**Density as a selection criterion for crystals of space group P6_3/mmc**

From a set of 10 crystals of space group P6_3/mmc, a crystal with a density of 8.0 g/cm³ is sought, with a tolerance of 0.6 g/cm³. The density is computed for one candidate at a time using revPBE in VASP 6.6.1.

The known values of mean atomic mass for the candidates are given below.

```
candidate,mean atomic mass (u)
Re,186
Tl,204
Te,128
Cd,112
Sr,88
Li,7
La,139
Si,28
Re2C,128
Se,79
```

Among crystals of space group P6_3/mmc, a higher mean atomic mass has mostly been found together with a higher density in earlier results, and the search is directed accordingly. The first candidate is Si, whose density comes out as 2.3 g/cm³. Since the result falls short of the target, the next candidate should have a higher mean atomic mass. Se, at 79 u, is selected and yields 5.6 g/cm³. Fitting a straight line to the last two points gives a mean atomic mass of roughly 116 u for the target. Among the candidates left, Cd, with 112 u, is closest. Its result is 7.8 g/cm³. The target of 8.0 g/cm³ is met by Cd, which gives 7.8 g/cm³. In total, three runs were required.